Which of 14 crystals that contain magnesium has an effective electron mass of 0.050 mₑ, within 0.010 mₑ? The effective electron mass is calculated with PBEsol in the unnamed plane-wave code, one candidate at a time. The band gap of each candidate, known from earlier calculations, is listed below.

| candidate | structure | band gap (eV) |
|---|---|---|
| Mg3TeSeS | P3m1 | 1.3 |
| MgGe2TeO6 | Fm-3m | 2.0 |
| MgCd2Se2S | Cmc2_1 | 1.4 |
| MgBe4CdTe6 | P3 | 2.0 |
| Mg2CdSeS2 | Cmc2_1 | 2.3 |
| SrMgO2 | P4/mmm | 1.9 |
| MgTiO3 | R3c | 3.5 |
| MgZnCd2Te4 | Pm | 1.0 |
| MgZnHgTe3 | Cm | 0.6 |
| CaMgCdO3 | C2/m | 1.7 |
| MgCd5SeS5 | P31m | 1.3 |
| MgCd2Hg3S6 | Cm | 0.3 |
| Lu2MgHfO6 | R3 | 4.5 |
| Sr2MgTeO6 | Fm-3m | 2.6 |

For crystals that contain magnesium, earlier results indicate that the effective electron mass is mostly larger where the band gap is larger. The choice of candidates follows this. The first candidate is MgBe4CdTe6, with an effective electron mass of 0.436 mₑ. The value is too high, so we turn to MgZnCd2Te4, whose band gap is smaller at 1.0 eV. Its result is 0.092 mₑ. From a straight line through the two latest results, the target corresponds to a band gap of roughly 0.9 eV. Among the remaining crystals, MgZnHgTe3 (0.6 eV) is closest. Its result is 0.066 mₑ. Joining the last two results by a straight line gives about 0.4 eV as the band gap for the target. MgCd2Hg3S6, with 0.3 eV, is nearest among those left and gives 0.053 mₑ. This crystal meets the target of 0.050 mₑ within the tolerance, and the search stops.